At what share of Ga replaced by Al does the density of Ga4GeSb2Te (I-42m) come to 4.1 g/cm³, to within 0.1 g/cm³? I looked for it with r2SCAN, run in the unnamed plane-wave code. Any run would have to use one of 0, 25, 50, 75 and 100 %.

Starting at 50 %, I got 4.7 g/cm³. This is too high. I needed a second point to see the direction. At 100 % I get 4.1 g/cm³. This is close enough to 4.1 g/cm³. The search ends after two runs.